**Biaxial strain in the (001) plane needed for the target volume per atom of BiBrO (P4/nmm)**

Using PBE+D3(BJ) in VASP 6.6.1, we search for the biaxial strain in the (001) plane at which the volume per atom of BiBrO (P4/nmm) equals 20.99 Å³ within 0.01 Å³. The available settings are limited to 0, +0.8, +1.6 and +2.4 %.

The first run, at 0 %, gives 20.95 Å³. So far the result is too low, and stretching a crystal usually gives it more volume. The search therefore moves to +1.6 %, giving 21.04 Å³. By a straight line through the last two points, the target lies near +0.71 %. At +0.8 %, the closest available, the result is 20.99 Å³. The target, 20.99 Å³, is met within tolerance. Search complete.

The runs described above are collected below in the order they were carried out.

```
strain (%)  volume per atom (Å³)
0                          20.95
1.6                        21.04
0.8                        20.99
```